### Crystals that contain tantalum with a chosen Fermi velocity

Here we look for a crystal among 9 crystals that contain tantalum with a Fermi velocity of 5.213 ×10⁵ m/s, within 0.200 ×10⁵ m/s, calculating the Fermi velocity with PBE in VASP 6.6.1 candidate by candidate. The structures used here come from an earlier relaxation with LDA.

To guide the choice, the mean atomic mass is known for all candidates:

| candidate | structure | mean atomic mass (u) |
|---|---|---|
| TiTaSi2 | Cmmm | 71.2 |
| TaWC2 | R-3m | 97.2 |
| TaW3 | Fm-3m | 183.1 |
| TaVC2 | R-3m | 64.0 |
| TaMoC2 | R-3m | 75.2 |
| TaAl2Ni | I-4m2 | 73.4 |
| TaNbC2 | R-3m | 74.5 |
| ZrTaSiN | R3m | 78.6 |
| TaCrC2 | R-3m | 64.2 |

In earlier results for crystals that contain tantalum, the ones with a higher mean atomic mass mostly had a higher Fermi velocity as well. This serves as a guide for the search.

The search starts with TaW3, which gives 7.940 ×10⁵ m/s. That is above the target. Next comes TaWC2, with a lower mean atomic mass of 97.2 u, and it gives 7.592 ×10⁵ m/s. To bring the value down, a crystal with a lower mean atomic mass is needed. TaVC2, with a mean atomic mass of 64.0 u, gives 5.084 ×10⁵ m/s. So this is the crystal in question, and the search stops after three runs.